Target Fermi velocity of AlRu (CsCl type): search over strain along [110] under uniaxial stress

At which strain along [110] under uniaxial stress does the Fermi velocity of AlRu (CsCl type) reach 5.602 ×10⁵ m/s, within 0.005 ×10⁵ m/s? Calculations with PW91 in FLEUR answer this. The crystal structures had been relaxed with PBEsol before these calculations. The available settings are limited to -1.6, -0.8, 0, +0.8 and +1.6 %.

The search starts at 0 %, with a result of 5.662 ×10⁵ m/s.
This is too high, and one run does not show which way to go. A second run at -0.8 % gives 5.681 ×10⁵ m/s.
A straight line through the last two runs reaches the target at about +2.53 %. The nearest available setting, +1.6 %, gives 5.603 ×10⁵ m/s.
The result is within the tolerance, and the search stops.

Each run described above appears in the following table, in chronological order.

```
strain (%)  mean Fermi velocity (×10⁵ m/s)
0                                    5.662
-0.8                                 5.681
1.6                                  5.603
```